At which pressure does LaYCuS4 (I4mm) reach a lattice parameter a of 4.1684 Å, to within 0.0100 Å? This is settled by PBEsol calculations run in VASP. Runs can be done at 0, 5, 10, 15 and 20 GPa only.

A first run is made at 0 GPa and gives 4.2442 Å.

With the value too high and the fact that pressure usually shortens the lattice parameters, 10 GPa is the next setting to run. It yields 4.0966 Å.

Drawing a straight line through the two latest results puts the target at about 5.1 GPa, so 5 GPa is used as the nearest available setting. Result: 4.1643 Å.

Close enough to 4.1684 Å. Done after three runs.